Task: find the biaxial strain in the (11-20) plane at which the strain normal to the plane of ZnCu5 (P-3m1) reaches 2.24 %, within 0.20 %. Calculations with MACE-MPA-0 in MACE answer this. Runs are possible only at -2.4, -1.2, +1.2 and +2.4 %.

At −1.2 %, the first result is 1.07 %.

Current value: too low. It is known that a crystal that is stretched in a plane usually gets thinner across it. Accordingly, −2.4 % comes next and gives 2.32 %.

Close enough to 2.24 %. The search stops after two runs.

By interpolation between runs, about −2.32 % would give exactly 2.24 %.